To find a crystal with a Young's modulus of 144.73 GPa, within 4.00 GPa, among 10 crystals with the rock-salt structure, the candidates are calculated successively with PBE+D3(BJ) in CP2K. For each candidate, the mean nearest-neighbour distance has been determined in earlier calculations. These values are collected below.

```
candidate  mean nearest-neighbour distance (Å)
CdO                                       2.37
BiSb                                      3.17
AlP                                       2.51
BaO                                       2.80
ZnO                                       2.15
InP                                       2.74
InAs                                      2.84
SnC                                       2.41
KCl                                       3.14
CdSe                                      2.83
```

Among crystals with the rock-salt structure, a larger mean nearest-neighbour distance has in earlier results mostly gone together with a lower Young's modulus. The search draws on this tendency.

1. SnC is calculated first and gives 221.55 GPa.
2. Since the value exceeds the target, the next candidate should have a larger mean nearest-neighbour distance. The choice falls on InAs (2.84 Å), which gives 75.32 GPa.
3. On a linear estimate, the target should be met at a mean nearest-neighbour distance near 2.64 Å. InP, with a mean nearest-neighbour distance of 2.74 Å, is the nearest of the remaining crystals and gives 106.07 GPa.
4. A linear estimate from the last two results suggests a mean nearest-neighbour distance of roughly 2.61 Å. Among the candidates left, AlP (2.51 Å) is nearest, and its calculation yields 143.35 GPa.

This crystal is therefore the one sought, and the search ends.